Let's search 12 crystals of space group C2/m for one whose volume per atom comes to 15.7 Å³, within 0.7 Å³, calculating one candidate at a time with AM05 in SIESTA 5.4.2. For every candidate, we already know the mean atomic mass, listed here:

```
candidate	mean atomic mass (u)
YTaO4	55.64
Hf5P5O2	89.94
InAgSn2	115.03
ScTaO4	48.32
AlIn2Cu3O6	45.27
LaTaO4	63.98
V2Mn2O7	29.43
Li3Ni2SbO6	29.66
Mn2P2O7	25.80
Al2O3	20.39
Sn4Te2SeS	105.13
BaLa2Cl8	63.52
```

Earlier results for crystals of space group C2/m show that those with a higher mean atomic mass mostly have a larger volume per atom, so we use that to choose. The first candidate is V2Mn2O7, and it gives 12.1 Å³. Below the target. Next is ScTaO4, whose mean atomic mass is higher at 48.32 u, giving 13.6 Å³. If the change between the last two results were linear, the target would sit at a mean atomic mass of about 74.77 u. Among those left, LaTaO4 is closest at 63.98 u. It gives 16.6 Å³. Taking a straight line through the last two results, the target lands at a mean atomic mass near 59.28 u, so we try YTaO4, at 55.64 u, and get 15.1 Å³. This is the crystal that meets 15.7 Å³, and we stop.